The aim here is to find the biaxial strain in the (001) plane at which Ni2Cu3 (C2/m) attains a density of 8.73 g/cm³, to within 0.02 g/cm³. The density is computed with PBE in GPAW. No settings other than -2, -1, 0, +1 and +2 % were considered in the runs.

Starting at 0 %, the result is 8.89 g/cm³.

The current value is too high, and the physics offers a clear guide here: stretching a crystal usually lowers its density. Following this, the search turns to +2 %, where the value is 8.74 g/cm³. With the result now inside the tolerance, the search ends. It required two runs in all.